To find which of 9 crystals that contain oxygen has a mean nearest-neighbour distance of 2.1835 Å, within 0.0200 Å, we run rigid-ion Morse calculations in LAMMPS 22 Jul 2025 on one candidate at a time. We already have the mean atomic mass for all of them, as listed below.

```
candidate	structure	mean atomic mass (u)
CoSnO3	R32	45.1
SiSn3O8	R-3	42.7
Ti3SiO8	P3m1	25.0
CoSnO3	R-3	45.1
Al2SiO5	Pnnm	20.3
Ba3TiSn2O9	P4/mmm	56.1
BaSi3GeO9	P-6c2	31.3
SrCaTi2O6	P4/mmm	31.9
GeO2	I4_1/amd	34.9
```

We can use a trend from earlier results: in crystals that contain oxygen, a higher mean atomic mass usually comes with a larger mean nearest-neighbour distance. The first candidate is CoSnO3 (R32), with a mean nearest-neighbour distance of 2.0308 Å. Since the value is too low, the next candidate has a higher mean atomic mass: Ba3TiSn2O9 with 56.1 u, giving 2.1911 Å. This crystal meets the target within the tolerance, and the search ends after two runs.